Cu8SbAs3 (Amm2) and biaxial strain in the (010) plane: a step-by-step search for a wanted strain normal to the plane

The task is to find the biaxial strain in the (010) plane at which Cu8SbAs3 (Amm2) has a strain normal to the plane of -0.6 %, give or take 0.1 %. We use PET-OMAD-S in UPET and try one setting after another. Only -1, -0.5, +0.5 and +1 % are available as settings for the runs, and any answer must be chosen from among them.

We begin with a first run at -1 %, which gives 1.1 %. Since the result so far is too high and since a crystal that is stretched in a plane usually gets thinner across it, the sensible next step is +0.5 %. Running it gives -0.6 %. The result lies within the tolerance, which means the search is finished. Reaching -0.6 % took two runs.